To find out at which biaxial strain in the (0001) plane the volume per atom of Al5GaN6 (P3m1) equals 10.478 Å³ to within 0.050 Å³, a series of PET-OMat-S+D3(BJ) calculations was run in UPET 0.3.1. Only the settings -4.5, -3, -1.5 and 0 % were available for the runs.

The search begins at −3 %, where the result is 10.116 Å³.
Physics gives a clear hint here: stretching a crystal usually gives it more volume. With the value too low, the next setting to try was 0 %, and it produced 10.586 Å³.
As the target is somewhere between the results at −3 % and 0 %, a run at −1.5 %, between the two, was made next, and the result is 10.350 Å³.
Neither −1.5 % nor 0 % meets the tolerance, although the target of 10.478 Å³ lies between their results and the two settings are neighbours. The closest result is 10.586 Å³, from 0 %. Drawing a straight line between both results gives about −0.7 % for the target.

The following table brings together each of these runs, listed in the order they were done.

| strain (%) | volume per atom (Å³) |
|---|---|
| −3 | 10.116 |
| 0 | 10.586 |
| −1.5 | 10.350 |